Finding, among crystals of space group Cmc2_1, a crystal that meets a required formation energy

Which of 9 crystals of space group Cmc2_1 has a formation energy of -0.8879 eV/atom, within 0.1000 eV/atom? Calculations with r2SCAN in VASP 6.6.1 answer this, one candidate at a time. As a starting point, the following table lists the mean nearest-neighbour distance for each candidate, as known from earlier calculations.

| candidate | mean nearest-neighbour distance (Å) |
|---|---|
| MoP2 | 2.2630 |
| K2S3 | 2.5141 |
| Ag5PS4 | 2.3580 |
| Si2N2O | 1.6634 |
| Na2GeS3 | 2.3885 |
| Li2S3 | 2.2512 |
| Ga2InP3 | 2.3862 |
| Al2O3 | 1.7235 |
| LaY2AlO6 | 2.0012 |

Earlier results for crystals of space group Cmc2_1 show that those with a larger mean nearest-neighbour distance mostly have a higher formation energy as well, and this guides the choice among the candidates.

A first calculation, for Al2O3, gives -3.2736 eV/atom. Since the result falls short of the target, we turn to a larger mean nearest-neighbour distance and take Li2S3, with 2.2512 Å, which gives -0.8389 eV/atom. The value lies within the tolerance, so this is the crystal the search was meant to find.